### Finding the biaxial strain in the (0001) plane that brings SrMn2As2 (P-3m1) to a chosen maximum atomic spin moment

At which biaxial strain in the (0001) plane does the maximum atomic spin moment of SrMn2As2 (P-3m1) reach 3.16 μB, within 0.03 μB? Calculations with r2SCAN in VASP answer this. Before these calculations, PBEsol relaxes the crystal structures. Each candidate setting must come from this list: -2, -1, 0, +1 and +2 %.

At +2 %, the calculation returns 3.88 μB. No setting lies past the first one, and that first run gives a value that is too high. The search therefore turns to the remaining side and tries +1 %, which produces 3.31 μB. Still short of the target, we push on to 0 %, which returns 3.23 μB. A linear estimate from the last two results points to about −0.9 %. We run the closest setting, −1 %, and get 3.16 μB. This result lies close enough to the target of 3.16 μB, and the search ends after four runs.